We look for a crystal among 14 arsenic-doped crystals that contain sulfur whose change in volume per atom is 1.16 %, within 0.07 %. The change in volume per atom is calculated with PET-OMat-S+D3(BJ), using UPET 0.3.1, for one candidate after the other.

The distance to the site's neighbours of each candidate is known from earlier calculations and is listed below.

| candidate | crystal structure | defect | mean distance to neighbours (Å) |
|---|---|---|---|
| Hf2SeS3 | P3m1 | As-doped, cell of 24 atoms | 2.678 |
| Hf2PtS6 | P-3m1 | As-doped, cell of 36 atoms | 2.649 |
| Sb2S3 | R-3m | As-doped, +1.5% biaxial strain in the (0001) plane, cell of 35 atoms | 2.856 |
| MgCd2S3 | P3m1 | As-doped, cell of 24 atoms | 2.550 |
| Sn4Se7S | P3m1 | As-doped, cell of 36 atoms | 2.724 |
| Zn2SeS | P-4m2 | As-doped, cell of 32 atoms | 2.371 |
| MoSeS | P-3m1 | As-doped, cell of 24 atoms | 2.571 |
| GaIn3Se2S2 | R3m | As-doped, cell of 32 atoms | 2.592 |
| HfSnSeS3 | P3m1 | As-doped, cell of 24 atoms | 2.650 |
| CdS | wurtzite | As-doped, cell of 36 atoms | 2.549 |
| Ga3InS4 | P3m1 | As-doped, cell of 32 atoms | 2.414 |
| WMo3Se5S3 | P3m1 | As-doped, cell of 36 atoms | 2.563 |
| Zn3CdS4 | P3m1 | As-doped, cell of 32 atoms | 2.492 |
| Ga2In2Se3S | P3m1 | As-doped, cell of 32 atoms | 2.478 |

The choice of candidate is guided by earlier results for arsenic-doped crystals that contain sulfur, in which a larger distance to the site's neighbours mostly came with a smaller change in volume per atom.

1. The first candidate is As-doped Ga3InS4, with a change in volume per atom of 0.83 %.
2. The value lies below the target. We therefore choose a crystal with a smaller distance to the site's neighbours, namely As-doped Zn2SeS (2.371 Å), which gives 1.14 %.

The search ends here, as this crystal matches what we were looking for.